This search looks for the share of Al replaced by Ni that gives Al (fcc) a density of 2.629 g/cm³, with a tolerance of 0.300 g/cm³. All runs use MACE-MPA-0 in MACE 0.3.16. The available settings are limited to 0, 25, 50, 75 and 100 %.

The search starts at 100 %, which gives 8.929 g/cm³. The starting setting lay at the limit of the range, and its value exceeded the target. All remaining candidates lay on one side of it. 50 % was tried next and gave 5.927 g/cm³. The last step went the right way but not far enough, so the next run is at 0 %. It gives 2.720 g/cm³. This meets the target of 2.629 g/cm³ within the tolerance, and the search stops after three runs.